Which of 14 crystals of space group Cm has a formation energy of −1.182 eV/atom, within 0.080 eV/atom? I worked through them one at a time with r2SCAN calculations in the unnamed code. For each candidate, the mean nearest-neighbour distance is known from earlier calculations and is shown below.

| candidate | mean nearest-neighbour distance (Å) |
|---|---|
| Al5As4P | 2.43 |
| Ga4SbAs3 | 2.48 |
| Zn3CdHg2O6 | 2.05 |
| Ga2SiGeO7 | 1.71 |
| ZnGaCuSe3 | 2.40 |
| GaIn3Sb4 | 2.75 |
| Ga4SbAs2P | 2.43 |
| Zn2AlAgS3O | 2.10 |
| Zn3Cd2Se2S3 | 2.40 |
| ZrHfTi2O8 | 1.91 |
| In4SbPN2 | 2.30 |
| ZrSiGeN4 | 1.83 |
| Cd2Cu4Si2Te3Se5 | 2.44 |
| Sn4Te2SeS5 | 2.66 |

For crystals of space group Cm, earlier results show that those with a larger mean nearest-neighbour distance mostly have a higher formation energy, so I used that to guide the choice.

I began with Cd2Cu4Si2Te3Se5. Its formation energy comes out at −0.275 eV/atom. With the value too high, the next candidate is Zn2AlAgS3O, with a smaller mean nearest-neighbour distance (2.10 Å). It yields −1.130 eV/atom. That matches −1.182 eV/atom, so this is the crystal I was after, found in two runs.